## Adjusting biaxial strain in the (001) plane to reach a target volume per atom in ZnS (zinc blende)

At which biaxial strain in the (001) plane does ZnS (zinc blende) have a volume per atom of 19.03 Å³, to within 0.03 Å³? Calculations with LDA in CP2K are used to answer this. At present, the calculations can be carried out at -1.2, 0, +1.2 and +2.4 % only.

Starting at 0 %, the calculation gives 18.71 Å³. So far the result is too low. It is known that stretching a crystal usually gives it more volume. Following this, the search moves to +1.2 % and obtains 18.87 Å³.

Next, +2.4 % is chosen as the setting nearest to +2.4 %, where a straight line through the last two runs meets the target. It gives 19.03 Å³. Here the result falls within the tolerance around the target 19.03 Å³, and the search ends.